### Determination of the strain along [001] under uniaxial stress that gives PbTe (rock salt) a prescribed density

The density of PbTe (rock salt) depends on the strain along [001] under uniaxial stress. The setting at which it reaches 8.314 g/cm³, within 0.006 g/cm³, is located here by calculations with PBEsol in VASP 6.6.1. Only the settings -1.5, -1, -0.5 and 0 % are accessible to calculation.

At -1.5 %, the starting point, the result is 8.428 g/cm³. The next run uses -1 % and gives 8.389 g/cm³. This setting was chosen because the value so far was too high, and stretching a crystal usually lowers its density.

According to a straight line through the last two points, the target lies at about -0.04 %. Of the available settings, 0 % is nearest. It yields 8.312 g/cm³. This value lies within the tolerance, so no further runs are needed.